This section describes a search over 10 crystals of space group Pm-3. The target is a bulk modulus of 234 GPa, with a tolerance of 3 GPa, and each bulk modulus is computed with PBEsol in VASP 6.6.1, one candidate at a time.

The candidates and their mean nearest-neighbour distance, as known from earlier calculations, are these:

| candidate | mean nearest-neighbour distance (Å) |
|---|---|
| Nb6BiSb | 2.6916 |
| Cr6InSi | 2.2016 |
| V6CoRh | 2.3685 |
| AlPtMo6 | 2.5103 |
| Mo6SiGe | 2.5034 |
| Nb6SnPb | 2.6764 |
| IrW7 | 2.5746 |
| Ta7Ir | 2.6450 |
| Ta6SnSb | 2.6951 |
| Nb6IrSn | 2.6082 |

In crystals of space group Pm-3, as earlier results show, the bulk modulus mostly decreases as the mean nearest-neighbour distance becomes larger. This served as our guide in the search.

The first candidate is Nb6BiSb, and its bulk modulus comes out as 182 GPa. The last result falls short, so we go to AlPtMo6, where the mean nearest-neighbour distance is smaller (2.5103 Å). The calculation gives 268 GPa. The next candidate is chosen with a straight line through the last two results, which meets the target at a mean nearest-neighbour distance of about 2.5820 Å. This is closest to IrW7 (2.5746 Å), which gives 331 GPa. With IrW7 the value went the wrong way, contrary to the rule of thumb. This shows that the mean nearest-neighbour distance alone does not decide the result, and the search goes on. To bring the value down, we take Nb6SnPb, which has a larger mean nearest-neighbour distance (2.6764 Å). This gives 173 GPa. A straight-line estimate through the latest two results gives a mean nearest-neighbour distance of about 2.6371 Å. Of the candidates not yet calculated, Ta7Ir lies nearest, at 2.6450 Å, and yields 235 GPa. That matches the target of 234 GPa, and the search stops after five runs.